### LaS (rock salt): setting the volume per atom by share of La replaced by Y

At which share of La replaced by Y does LaS (rock salt) reach a volume per atom of 24.800 Å³, to within 0.200 Å³? This is settled by PET-OMAD-S calculations run in UPET 0.3.1. Only 0, 25, 50, 75 and 100 % are available as settings for the runs.

Run 1, at 75 %, comes out at 21.456 Å³. Below target so far. To find out which way to go, the next run is at 25 % and gives 23.444 Å³. Not far enough yet. Continuing to 0 % yields 24.695 Å³. This meets the tolerance. Search finished.

For reference, here are the runs above in the sequence they were carried out.

```json
[
  {"share replaced (%)": 75, "volume per atom (Å³)": 21.456},
  {"share replaced (%)": 25, "volume per atom (Å³)": 23.444},
  {"share replaced (%)": 0, "volume per atom (Å³)": 24.695}
]
```